The target is a transverse strain of 0.7 % for YNbGe2O8 (I-4), within 0.1 %. The setting to vary is strain along [100] under uniaxial stress. Each run uses SevenNet-l3i5 in SevenNet 0.13.0. The settings at which a calculation may be performed are restricted to -2, -1, +1 and +2 %.

At -1 %, the first run yields 0.4 %.

So far the result was too low. It is known that a crystal that is stretched in one direction usually shrinks across it. That pointed to -2 % as the next setting. The run gave 0.7 %. The value is close enough to the target. No further runs are needed.